At what biaxial strain in the (0001) plane does CrFeCN (P3m1) reach a maximum atomic spin moment of 1.05 μB, to within 0.02 μB? Calculations with PBEsol in Quantum ESPRESSO 7.5 can settle this. The crystal structures were relaxed beforehand with PBE, not with the method used for these values. You can't pick an arbitrary value here. Runs are possible only at -2.4, -1.6, -0.8 and 0 %.

I started at 0 %, which gives 1.32 μB. Too high on the first try, and that try was already at one end of the range. So the remaining candidates all lie on one side, and the next run uses −1.6 %, giving 1.05 μB. −1.6 % is the answer, with 1.05 μB, reached in two runs.